Using MACE-MPA-0 in MACE, I look for the share of S replaced by Te at which the lattice parameter b of W2SnSe2S4 (single layer) equals 19.856 Å, within 0.060 Å. For this exercise, runs are possible at 0, 25, 50, 75 and 100 % only.

At 0 %, the first result is 17.997 Å.
Because the first setting was already the last one available in its direction, a value that is too low leaves me with one side to search. I pick 25 % and obtain 18.890 Å.
The linear estimate from the last two runs is about 52 %. I use 50 %, the nearest available setting, which gives 19.727 Å.
Still not far enough, although the direction is right. The run at 75 % gives 19.881 Å.
The result lies within the tolerance, so I am done after four runs.
By interpolation between runs, the setting for exactly 19.856 Å is about 70.9 %.